Using r2SCAN in the unnamed code, the electron mean free path at 300 K was computed candidate by candidate to find, among 9 elemental crystals, one at 7.6 nm within 1.0 nm.

Earlier calculations had provided the density of states at the Fermi level for every candidate, as summarised in the following table.

| candidate | DOS at the Fermi level (states/eV per atom) |
|---|---|
| Cu (fcc) | 0.29 |
| Cu (P6_3/mmc) | 0.29 |
| Ir (fcc) | 0.90 |
| Ta (bcc) | 1.21 |
| Pt (fcc) | 1.94 |
| Pd (fcc) | 2.32 |
| Au (P6_3/mmc) | 0.28 |
| W (bcc) | 0.35 |
| Mo (bcc) | 0.54 |

The selection relied on a trend observed earlier for elemental crystals: where the density of states at the Fermi level was higher, the electron mean free path at 300 K was mostly shorter. First, 27.5 nm was obtained for Au. To lower the result, we selected Ta, whose density of states at the Fermi level of 1.21 states/eV per atom was higher, and obtained 3.3 nm. Drawing a straight line through the last two results gave an estimated density of states at the Fermi level of about 1.04 states/eV per atom. The closest remaining candidate was Ir, with 0.90 states/eV per atom, which gave 8.5 nm. This value fell within the tolerance, so the crystal was accepted and the search was concluded.